This brief records a search among 8 films that contain nitrogen for a minimum direct gap of 0.74 eV (tolerance 0.06 eV). Each candidate is calculated in turn with VASP 6.6.1 at the PBE level. Values of the mean nearest-neighbour distance, known from earlier calculations, are listed for all candidates below.

```
candidate	crystal structure	film	mean nearest-neighbour distance (Å)
Sc3InN4(010)	P2_1/m	8.1 Å	2.1397
Ga3InN4(10-10)	–	11 Å, In at the surface	1.9638
AlN(10-10)	–	14 Å, Al at the surface	1.8597
YSc4N5(001)	I4/m	4.6 Å	2.1512
Ga2InN3(010)	Imm2	5.0 Å	1.9372
LiZnN(110)	half-Heusler	5.2 Å	2.0600
Al4InN5(10-10)	–	14 Å, In at the surface	1.9062
ScGaN2(11-20)	P3m1	6.8 Å	1.9452
```

Among films that contain nitrogen, a larger mean nearest-neighbour distance has in earlier results mostly gone together with a smaller minimum direct gap. The search makes use of this tendency.

ScGaN2(11-20) is calculated first. Its minimum direct gap is 1.97 eV. Being too high, the last result points to a larger mean nearest-neighbour distance. Sc3InN4(010), with 2.1397 Å, is calculated next and gives 0.74 eV. Since the value is sufficiently close to the target of 0.74 eV, this is the crystal that was being looked for. The search required two runs.